For TiSi2 (Fddd), the strain along [001] under uniaxial stress yielding a transverse strain of 0.313 % to within 0.030 % is sought. PBEsol calculations with GPAW are used for this purpose. No settings other than -2, -1, +1 and +2 % were available for the calculations.

At +2 %, a value of −0.279 % is obtained.

The current value was too low. Given that a crystal that is stretched in one direction usually shrinks across it, a run at −1 % was carried out, and 0.150 % was found.

From a straight line through the two most recent results, the target is expected at about −2.1 %. At −2 %, the nearest available setting, 0.308 % is obtained.

With 0.308 % at −2 %, the target is reached. In total, three runs were required.